We look for a crystal among 15 crystals of three elements with a band gap of 5.60 eV, to within 0.20 eV. Each candidate is calculated separately, using revPBE in ABINIT. The relaxation of the structures was carried out with PBEsol, before the calculations reported here. To guide the choice, here is the mean atomic mass of every candidate, known before the search.

| candidate | mean atomic mass (u) |
|---|---|
| V6HgGe (Pm-3) | 72 |
| Li2SiO3 (Cmc2_1) | 15 |
| LiAlS2 (P3m1) | 25 |
| SnPbO3 (P4mm) | 75 |
| Pb3SeO2 (I4/mmm) | 122 |
| MgZnO2 (P4/mmm) | 30 |
| Ta3CN2 (Amm2) | 97 |
| K2SiO3 (Cmc2_1) | 26 |
| Ba2SiO4 (Pnma) | 52 |
| NbAg3Se4 (Ima2) | 92 |
| TiSiC2 (P6_3mc) | 25 |
| AlB2N3 (Cmc2_1) | 15 |
| Ba3SeO2 (I4/mmm) | 87 |
| WMoSi4 (P2) | 65 |
| Al2SiO5 (P-1) | 20 |

Earlier results for crystals of three elements show that those with a higher mean atomic mass mostly have a smaller band gap. This guides which candidate to try next.

For the first candidate, Ba2SiO4, the calculation gives 5.01 eV. The result is below the target. We move to a crystal with a lower mean atomic mass, MgZnO2 at 30 u, and obtain 1.67 eV. Here the rule of thumb fails: the result for MgZnO2 lies further from the target. The mean atomic mass is only part of the picture, and the search continues. Since the value is too low, we pick Li2SiO3, whose mean atomic mass is lower at 15 u. The calculation gives 5.47 eV. Its result is within the tolerance, so the search stops here with this crystal as the answer.